Calculations with PBE in GPAW 26.7.0 were used to find, among 10 germanium-doped crystals, one whose substitution energy is 4.361 eV, within 0.060 eV. One candidate was calculated at a time.

The table below gives the distance to the site's neighbours for each candidate, as obtained in earlier calculations.

| candidate | crystal structure | defect | mean distance to neighbours (Å) |
|---|---|---|---|
| BPO4 | I-4 | Ge-doped, cell of 30 atoms | 1.93 |
| Nb2AlC | P6_3/mmc | Ge-doped, cell of 32 atoms | 2.98 |
| VAl3 | I4/mmm | Ge-doped, cell of 36 atoms | 2.77 |
| HfSiSn2O8 | C2/m | Ge-doped, cell of 36 atoms | 1.95 |
| NbReSi | P-62m | Ge-doped, cell of 27 atoms | 2.58 |
| Al3CuRu | I4mm | Ge-doped, cell of 25 atoms | 2.71 |
| Al7As6P | Imm2 | Ge-doped, cell of 28 atoms | 2.53 |
| AlGa2As3 | I-4m2 | Ge-doped, cell of 30 atoms | 2.53 |
| BP | – | Ge-doped, sheet, cell of 32 atoms | 2.33 |
| InBP2 | P-4m2 | Ge-doped, cell of 32 atoms | 2.39 |

The candidates were chosen with the help of earlier results for germanium-doped crystals, in which a larger distance to the site's neighbours mostly goes together with a lower substitution energy. The first candidate taken was Ge-doped NbReSi, and its substitution energy came out as 1.030 eV. Too low a result was obtained, and the next candidate, Ge-doped BPO4, was picked for its smaller distance to the site's neighbours of 1.93 Å. Its result is 4.349 eV. This lies within the tolerance, and the search was stopped after two runs, with this crystal as the result.